# A search among crystals that contain silicon for a given mean nearest-neighbour distance: progress report

We are looking for a crystal among 13 crystals that contain silicon whose mean nearest-neighbour distance is 2.57 Å, to within 0.03 Å. Each candidate is calculated with PBEsol in Quantum ESPRESSO, one after the other.

The candidates and their known mean atomic mass are listed in the table.

| candidate | structure | mean atomic mass (u) |
|---|---|---|
| SrAg2Si2 | I4/mmm | 71.91 |
| TiSi2N4 | R3m | 22.87 |
| ZrIr2MoSi2 | Pmn2_1 | 104.63 |
| Cu4SiSnTe6 | Cm | 97.21 |
| Si9Ge | R3m | 32.54 |
| TiSiC2 | R3m | 24.99 |
| Ta5Si3 | I4/mcm | 123.63 |
| CsAlSiO4 | Pna2_1 | 36.00 |
| Y2Si2O7 | C2/m | 31.45 |
| Ti2VMoSi4 | Pmmm | 44.37 |
| TiPdSi4 | R-3m | 44.44 |
| Si3Sn2C3 | R3m | 44.71 |
| MoSi2C3 | P3m1 | 31.36 |

A useful guide comes from earlier results for crystals that contain silicon: where the mean atomic mass is higher, the mean nearest-neighbour distance is mostly larger as well.

1. Our first calculation was for Y2Si2O7. Its mean nearest-neighbour distance is 1.75 Å.
2. The result is below the target, which points to a crystal with a higher mean atomic mass. Next is Ta5Si3 (123.63 u), giving 2.55 Å.

This crystal meets the target within the tolerance, so no further candidates were needed after two runs.